This section determines the biaxial strain in the (100) plane at which ZnBeTeSe (Pmm2) has a band gap of 1.18 eV, to within 0.02 eV, using LDA calculations in Elk. The geometry of each crystal comes from a prior relaxation with PBE+D3(BJ). Only a fixed set of settings could be run, namely 0, +1.2, +2.4 and +3.6 %.

I began at 0 %, which gave 1.30 eV. Since the first result, taken at the outermost setting, was too high, only one direction was left to explore. The next run used +1.2 % and returned 1.17 eV. Since this value lies within the tolerance, no further runs were needed, and the search took two runs in total.